This entry looks for the pressure at which NbAl4Mo (F222) has a lattice parameter a of 4.9180 Å, within 0.0080 Å. The runs use PBE in Quantum ESPRESSO. The settings that can be computed are 0, 5, 10 and 15 GPa.

The first calculation is done at 5 GPa. It gives 4.9798 Å. The value so far is too high. It is known that pressure usually shortens the lattice parameters. The next setting is therefore 15 GPa. It gives 4.8925 Å. A linear estimate from the last two runs puts the target near 12.1 GPa. The run is made at 10 GPa, the closest available setting. The result is 4.9338 Å. The search ends without a match. The target of 4.9180 Å falls between the results for the neighbouring settings 10 GPa and 15 GPa. Neither result is within the tolerance. The best is 10 GPa, with 4.9338 Å. A straight line between them would reach the target at about 11.9 GPa.